The band gap of InGaZnO4 (R3m) as a function of biaxial strain in the (11-20) plane

For InGaZnO4 (R3m), the biaxial strain in the (11-20) plane is sought at which the band gap equals 3.060 eV to within 0.005 eV. The calculations employ HSE06 and were run in VASP 6.6.1. Prior to these calculations, the crystal structures had been relaxed with r2SCAN. It should be noted that results can be obtained only at -3, -2, -1 and 0 %.

The initial run was made at 0 % and produced 2.958 eV. The starting setting was the most extreme one available. Its value fell short of the target. Settings on the far side do not exist, so the search moved the other way. With -2 %, the value is 3.028 eV. A straight line through the last two runs reaches the target at about -2.9 %. The nearest available setting is -3 %, which gave 3.057 eV. This value agrees with the target of 3.060 eV within the tolerance, and the search ends here.